Task: among 13 crystals of three elements, find one with a bulk modulus of 155.2 GPa, within 10.0 GPa. I compute one candidate at a time, using PET-OMAD-S in UPET 0.3.1. The volume per atom of every candidate is already known from earlier calculations. I list them here.

\begin{tabular}{lrr}
\hline
candidate & structure & volume per atom (Å³) \\
\hline
TiAlCu2 & P4mm & 13.412 \\
MgCdO2 & P4/mmm & 11.554 \\
CuAu5Sn6 & R-3 & 21.826 \\
Lu4Se3S & Pm-3m & 20.996 \\
GeSn5N8 & F-43m & 12.636 \\
CdHgS2 & R3m & 25.018 \\
K4BrF3 & Pm-3m & 24.494 \\
Al2GaAs3 & Cc & 22.859 \\
LiSnSb & Cmc2\_1 & 24.321 \\
WMoC2 & P-3m1 & 10.316 \\
TaW3O8 & P2/m & 11.147 \\
Si3Sn4C & Pm & 21.370 \\
LiGa2Ru & Heusler & 13.377 \\
\hline
\end{tabular}

My choice follows earlier results for crystals of three elements, in which the bulk modulus is mostly lower where the volume per atom is larger.

1. First candidate: TiAlCu2. Result: 127.1 GPa.
2. Below target. The next choice is MgCdO2, with a smaller volume per atom of 11.554 Å³, giving 149.2 GPa.

This crystal fits, which ends the search.